### Screening films with (11-20) faces for a set surface energy

Which of 15 films with (11-20) faces has a surface energy of 0.45 J/m², within 0.10 J/m²? We calculate the surface energy with PET-MAD-S 1.6 in UPET 0.3.1, one candidate at a time.

Here are the values of mean nearest-neighbour distance for the candidates, known from earlier calculations.

| candidate | crystal structure | film | mean nearest-neighbour distance (Å) |
|---|---|---|---|
| MgSiN2(11-20) | R-3m | 5.7 Å | 1.8318 |
| Ti4C3N(11-20) | R-3m | 6.1 Å | 1.9968 |
| Sc2Al(11-20) | P6_3/mmc | 12.2 Å | 2.8999 |
| CaSi2(11-20) | CdI2 type | 9.7 Å | 2.6137 |
| Al5Sb2P3(11-20) | R3m | 4.1 Å | 2.3643 |
| PtSb(11-20) | NiAs type | 4.2 Å | 2.6435 |
| CsMgCl3(11-20) | P6_3/mmc | 11.2 Å | 2.6751 |
| ZnHgTeSe(11-20) | R3m | 8.6 Å | 2.5154 |
| AuPd2Sn2(11-20) | P3m1 | 6.7 Å | 2.6941 |
| NaNbSeS(11-20) | P-6m2 | 5.1 Å | 2.5536 |
| LiBiO3(11-20) | R-3c | 5.5 Å | 1.9752 |
| CdPbSeS(11-20) | R3m | 8.5 Å | 2.5670 |
| MgTe(11-20) | NiAs type | 10.5 Å | 2.8554 |
| MoP(11-20) | WC type | 4.8 Å | 2.3839 |
| Zr2Hf2C3N(11-20) | R-3m | 4.9 Å | 2.2482 |

Earlier results for films with (11-20) faces show that those with a larger mean nearest-neighbour distance mostly have a lower surface energy. We use this to guide the choice among the candidates.

We begin with CaSi2(11-20), which gives 0.77 J/m². The result is above the target. We therefore move to a larger mean nearest-neighbour distance and try AuPd2Sn2(11-20) (2.6941 Å), which gives 0.90 J/m². With AuPd2Sn2(11-20) we ended up further from the target, contrary to the rule of thumb. Clearly mean nearest-neighbour distance does not decide everything, and we continue. We are too high, which points to a crystal with a larger mean nearest-neighbour distance. With 2.8554 Å, MgTe(11-20) fits, and it gives 0.48 J/m². This is the crystal we were looking for.